## Matching a set volume per atom among crystals of four elements

The question is which of 11 crystals of four elements reaches a volume per atom of 10.5 Å³, within 0.2 Å³. Candidates are calculated one after another using SevenNet-0 in SevenNet 0.13.0. For guidance, the known mean atomic mass of all candidates:

| candidate | mean atomic mass (u) |
|---|---|
| PdPt3Si3Ge (Pm) | 106 |
| LaLuAl2O6 (P4/mmm) | 46 |
| LaAlPbO4 (I4mm) | 62 |
| HfTaNbN3 (Imm2) | 82 |
| Sr2NbSbO6 (P4/mmm) | 49 |
| ScInCdO4 (R3m) | 48 |
| CsTlPb2F6 (R3) | 87 |
| Co3Pd3Si2Ge (P-6) | 69 |
| YSc2AlO6 (P-6m2) | 30 |
| Nb4Cr4CN3 (Amm2) | 53 |
| LiZnPO4 (Pnma) | 24 |

The choice follows earlier results for crystals of four elements: those with a higher mean atomic mass mostly have a larger volume per atom as well. First candidate: Sr2NbSbO6, with a volume per atom of 14.6 Å³. Since the value is too high, YSc2AlO6 is tried next for its lower mean atomic mass of 30 u. It gives 12.6 Å³. The value lies above the target. A lower mean atomic mass is called for, and LiZnPO4, at 24 u, gives 10.5 Å³. With 10.5 Å³ for LiZnPO4, the search ends after three runs.